The target is a mean nearest-neighbour distance of 2.1992 Å, within 0.0300 Å, among 12 crystals of space group Pmm2. We evaluate the candidates singly with PBE in SIESTA 5.4.2. The following table lists the mean atomic mass, known beforehand for every candidate.

| candidate | mean atomic mass (u) |
|---|---|
| Lu4PdGe8 | 106.7 |
| Cd3Pt3Ge2 | 133.5 |
| GeSn | 95.7 |
| Cd3Pt3Sn2 | 145.0 |
| Cd3Pt3Pb2 | 167.1 |
| AgIrWMo | 145.0 |
| BaZr2SnO6 | 53.4 |
| Zn3Ga2Pt3 | 115.1 |
| MgCuSeS | 49.7 |
| CsScSO | 56.5 |
| BNO2 | 14.2 |
| KLaZr2O6 | 45.6 |

Among crystals of space group Pmm2, a higher mean atomic mass mostly goes with a larger mean nearest-neighbour distance, according to earlier results. The search uses this to pick the next candidate.

Zn3Ga2Pt3 comes first and gives 2.6458 Å.

The result exceeds the target. We therefore pick CsScSO, whose mean atomic mass is lower at 56.5 u, and obtain 2.3771 Å.

From a linear estimate, the target lies at a mean atomic mass of about 17.7 u. Among the candidates left, BNO2 is closest with 14.2 u, giving 1.4502 Å.

A linear estimate from the last two results suggests a mean atomic mass of about 48.4 u. Among those left, MgCuSeS is closest with 49.7 u. Its result is 2.3881 Å.

A linear estimate from the last two results suggests a mean atomic mass of about 42.6 u. Among those left, KLaZr2O6 is nearest, at 45.6 u. Its result is 2.1995 Å.

That matches the target of 2.1992 Å, and the search stops after five runs.